The question was which of 13 crystals of space group Pna2_1 had a volume per atom of 23.9 Å³, within 0.5 Å³. We calculated the volume per atom one candidate at a time, with SevenNet-l3i5 in SevenNet 0.13.0.

This was the mean atomic mass we already knew for each candidate:

\begin{tabular}{lr}
\hline
candidate & mean atomic mass (u) \\
\hline
LiGaO2 & 27.2 \\
LiInS2 & 46.5 \\
LiAlO2 & 16.5 \\
SiO2 & 20.0 \\
CsAlSiO4 & 36.0 \\
MgSiP2 & 28.6 \\
MgGeN2 & 31.2 \\
MgSiN2 & 20.1 \\
ZnSnN2 & 53.0 \\
MgGeAs2 & 61.7 \\
MgSiAs2 & 50.6 \\
InCuO2 & 52.6 \\
MgGeP2 & 39.7 \\
\hline
\end{tabular}

The choice was guided by earlier results for crystals of space group Pna2_1, where those with a higher mean atomic mass mostly also had a larger volume per atom.

The search began with MgGeP2, at 22.6 Å³. Since the result was below the target, we moved to a higher mean atomic mass and took LiInS2 (46.5 u), which gave 23.6 Å³. This was the crystal we wanted, so we stopped there.